Adjusting biaxial strain in the (0001) plane to reach a chosen in-plane stress in VAlC2 (P3m1)

Aim: find the biaxial strain in the (0001) plane at which the in-plane stress of VAlC2 (P3m1) reaches 4.69 GPa, within 0.90 GPa. Calculations with PET-OMAD-S in UPET answer this. The available settings are -2, -1, +1 and +2 %. No other setting can be run.

Run 1 is at -1 %. It gives -4.77 GPa. The value so far is too low. Since more stretching needs more tensile stress, the next setting is +2 %. It gives 8.55 GPa.

A straight line through the last two runs reaches the target at about +1.1 %. The nearest available setting is +1 %. It gives 4.52 GPa. The setting +1 % gives 4.52 GPa, which meets the target. The search used three runs.